At what biaxial strain in the (0001) plane does Na3I2Cl (P-3m1) reach a band gap of 4.234 eV, to within 0.007 eV? Calculations with HSE06@PBE in GPAW answer this. The crystal structures were relaxed beforehand with PBE. Only the settings -1.5, 0, +1.5 and +3 % are available for runs.

Starting at 0 %, the result is 4.184 eV. The value is too low, but one run alone does not tell us which way to move. A second run at +3 % gives 4.271 eV. From a straight line through the last two runs, the target should lie near +1.7 %. A run at +1.5 %, the nearest setting on offer, gives 4.232 eV. This meets the target of 4.234 eV within the tolerance, so no further runs are needed.